# Which thickness of a film with (001) faces puts the work function of W2MoSi6 (C2/m) where I want it

Goal: a work function of 4.67 eV for W2MoSi6 (C2/m), within 0.03 eV, by tuning the thickness of a film with (001) faces. Calculations: PBE in VASP 6.6.1. For this, I am restricted to runs at 4.5, 8.9, 13.4 and 17.9 Å.

I started at 8.9 Å and got 4.08 eV. Below target. One run is not enough to choose a direction, so next is 13.4 Å, giving 4.03 eV. The last step went the wrong way, so I went to 4.5 Å, on the other side. It gives 4.69 eV. Close enough to 4.67 eV. Search done.